### Identification of a crystal with a specified transverse speed of sound among crystals of space group P4/mmm

The aim is to identify, among 13 crystals of space group P4/mmm, one with a transverse speed of sound of 3.674 km/s within 0.100 km/s. The candidates are calculated one after the other with PBE in the unnamed code.

From earlier calculations, the mean nearest-neighbour distance is known for each of the candidates. The table below gives these values.

| candidate | mean nearest-neighbour distance (Å) |
|---|---|
| YAlIn2 | 3.19 |
| Li6BiAs | 2.76 |
| HfAl2SnO6 | 2.00 |
| Sn2AsP | 2.85 |
| ScPb2SbO6 | 2.18 |
| SrSn2PbO6 | 2.22 |
| RbKBr2 | 3.55 |
| K2TaBiO6 | 2.20 |
| YCd4PO4 | 2.34 |
| FeHgPt2 | 2.71 |
| CoSnPF | 2.28 |
| K2TaSbO6 | 2.17 |
| Hf2SiC | 2.51 |

Earlier results for crystals of space group P4/mmm show that those with a larger mean nearest-neighbour distance mostly have a lower transverse speed of sound. This is used to guide the choice of candidates.

For the first candidate, SrSn2PbO6, the calculation gives 3.345 km/s.

A crystal with a smaller mean nearest-neighbour distance is needed because the last value is too low. The choice falls on HfAl2SnO6 (mean nearest-neighbour distance 2.00 Å), which gives 4.018 km/s.

A linear estimate from the last two results puts the target at a mean nearest-neighbour distance of about 2.11 Å. The closest remaining candidate is K2TaSbO6 (2.17 Å), for which 4.384 km/s is obtained.

The calculation for K2TaSbO6 leads away from the target, contrary to the rule of thumb. Other factors besides the mean nearest-neighbour distance must be involved, and the search is resumed. Since the value exceeds the target, a candidate with a larger mean nearest-neighbour distance is chosen, namely K2TaBiO6 (2.20 Å). The calculation yields 3.704 km/s.

Since this value lies within the tolerance, the crystal is identified as the one that was sought, four runs having been made in all.